**Search over strain along [001] under uniaxial stress for a set transverse strain of TaW2 (Fmmm)**

The question is which strain along [001] under uniaxial stress brings the transverse strain of TaW2 (Fmmm) to 0.8 %, within 0.1 %. Calculations with EAM in LAMMPS 22 Jul 2025 answer it. The set of possible settings is limited to -2.4, -1.2, +1.2 and +2.4 %.

The first run, at +1.2 %, gives -0.3 %. So far the result is too low. Since a crystal that is stretched in one direction usually shrinks across it, the next setting is -2.4 %. It gave 0.8 %. This is close enough to 0.8 %. The search is complete.